Search over biaxial strain in the (100) plane for a target band gap of SiO2 (Imma)

It is to be determined at which biaxial strain in the (100) plane the band gap of SiO2 (Imma) is 5.45 eV, with a tolerance of 0.01 eV. revPBE+D3(BJ) calculations in VASP are used for this. Prior to these calculations, all structures were relaxed with PBE. The runs are limited to -0.8, 0, +0.8 and +1.6 %, and no other settings can be calculated.

A first run was made at 0 %, giving 5.51 eV. This value is too high, and from a single run the direction of the correction cannot be told, so a second run was made at +1.6 %. It gave 5.41 eV. A straight line through the last two runs reaches the target at about +0.96 %. The nearest available setting, +0.8 %, was run next and gave 5.47 eV. Neither +0.8 % nor +1.6 % gives a result within the tolerance, although the target of 5.45 eV lies between their results and no setting exists between them. The setting +0.8 % comes closest, with 5.47 eV. A linear estimate puts the target at about +1.07 %.

All runs described above are listed below in the order in which they were carried out.

```
strain (%)  band gap (eV)
0                    5.51
1.6                  5.41
0.8                  5.47
```